The question is at which biaxial strain in the (0001) plane the maximum zone-centre phonon frequency without LO shift of GaS (P6_3/mmc) reaches 354.5 cm⁻¹, within 1.0 cm⁻¹. I answered it with PBE+D3(BJ) calculations in GPAW. We can run the calculations at -1, 0, +1 and +2 % and at no other setting.

At 0 %, the first calculation gives 368.7 cm⁻¹. The value is above the target. With a single point the direction is unknown, so I tried +2 % next, which gives 354.7 cm⁻¹. With this result inside the tolerance, the search is complete after two runs.